**Which biaxial strain in the plane normal to [111] gives Ge (diamond) the pressure we want**

So for Ge (diamond), we're looking for the biaxial strain in the plane normal to [111] where the pressure comes out at -2.3 GPa, within 0.1 GPa. The runs are r2SCAN, done in the unnamed code. The choices are +0.83, +1.25, +1.67, +2.08 and +2.5 %. Those are the only settings we can run.

We start at +2.5 %. That gives -2.5 GPa. So far the value is too low. We know that stretching a crystal lowers the pressure in it. So the next setting is +2.08 %. It gives -2.2 GPa. This one is within the tolerance. So we are finished. It took two runs.